Dependence of the minimum direct gap of HfZn2SnO6 (R3) on biaxial strain in the (0001) plane

Target: minimum direct gap of HfZn2SnO6 (R3) equal to 2.52 eV (tolerance 0.01 eV). Varied: biaxial strain in the (0001) plane. Method: PBEsol, Quantum ESPRESSO. Calculations are available only at -2, -1, 0, +1 and +2 %.

Starting value: 2.66 eV at 0 %. Too high. To find the direction, the next run is made at -1 %, giving 2.71 eV. From the last two points, a straight line predicts the target at about +2.8 %. Running at +2 %, the nearest available value, gives 2.52 eV. This value meets the target within the tolerance, and the search is finished after three runs.